Tuning the longitudinal speed of sound of Si3Ge3N8 (R-3m) by share of Ge replaced by Zr

Goal: a longitudinal speed of sound of 9.913 km/s for Si3Ge3N8 (R-3m), within 0.100 km/s, by choice of share of Ge replaced by Zr. The runs are done with PET-OMat-S in UPET 0.3.1. The calculations can be set up for the following settings and no others: 0, 33.3, 66.7 and 100 %.

The search begins at 66.7 %, with a result of 7.926 km/s. Too low, but a single point does not tell the direction. The second run, at 0 %, gives 9.882 km/s. This meets the target of 9.913 km/s within the tolerance, and the search stops.